To settle which biaxial strain in the (001) plane yields a band gap of 6.27 eV for SiO2 (C222_1), within 0.01 eV, a series of r2SCAN calculations was run in VASP. Because runs can only be performed at -2, -1, 0, +1 and +2 %, the question comes down to choosing among these settings.

At -2 %, the opening run comes out at 6.38 eV. The search began at the edge of the range, where the result turned out too high. That narrowed the options to settings on one side only, and the following run, with -1 %, gives 6.35 eV. A linear estimate from the last two runs points to roughly +1.7 %, so the next run uses the nearest available setting, +2 %, and yields 6.23 eV. A straight line through the last two runs reaches the target at about +1.0 %. The nearest available setting is +1 %, which gives 6.27 eV. This is within the tolerance of the target value, so no further runs are needed.

The table below lists every run described above, in the order in which it was carried out.

| strain (%) | band gap (eV) |
|---|---|
| -2 | 6.38 |
| -1 | 6.35 |
| 2 | 6.23 |
| 1 | 6.27 |